At which share of Sn replaced by Zr does the lattice parameter a of BaSnO3 (cubic perovskite) reach 4.2072 Å, within 0.0040 Å? Calculations with MACE-MPA-0 in MACE are used to answer this question. Calculations are available only at the following settings: 0, 33.3, 66.7 and 100 %.

An initial run is made at 0 %, and it gives 4.1839 Å. Since the first run already used an extreme setting and its result came out too low, there was no choice about the direction of the next step. That step was 66.7 %, with a result of 4.2303 Å. A straight line through the previous two results meets the target at approximately 33 %. Running at the nearest available setting, 33.3 %, gives 4.2078 Å. With this result inside the tolerance, the search is complete after three runs.